Among 14 crystals of space group P-3m1, a crystal is sought whose volume per atom is 35.7 Å³ ± 0.9 Å³. Candidates are calculated one by one with PBE in the unnamed code.

The mean atomic mass of each candidate is already known and is listed below.

| candidate | mean atomic mass (u) |
|---|---|
| Be3CCl2 | 18.32 |
| CdSnO2 | 65.78 |
| Al5TeO4 | 32.65 |
| Mo5Si | 84.64 |
| Zr2H3 | 37.09 |
| Cu6Ru | 68.91 |
| Bi3Te2 | 176.43 |
| Ca2BF | 27.49 |
| Ca3Sn3N2 | 63.05 |
| Si2Ge3 | 54.81 |
| In7O | 102.47 |
| Ba3Br2 | 114.36 |
| CuAu2Cl3 | 93.97 |
| EuCd2Sb2 | 124.06 |

Rule from earlier results, limited to crystals of space group P-3m1: a higher mean atomic mass mostly goes with a larger volume per atom. This rule guides the choice.

Si2Ge3 is calculated first. Its volume per atom is 17.6 Å³. Since the value lies below the target, EuCd2Sb2 is chosen for its higher mean atomic mass of 124.06 u. It yields 30.4 Å³. The value is below the target, which calls for a higher mean atomic mass. Bi3Te2, at 176.43 u, gives 36.2 Å³. This crystal is the one sought, and the search ends after three runs.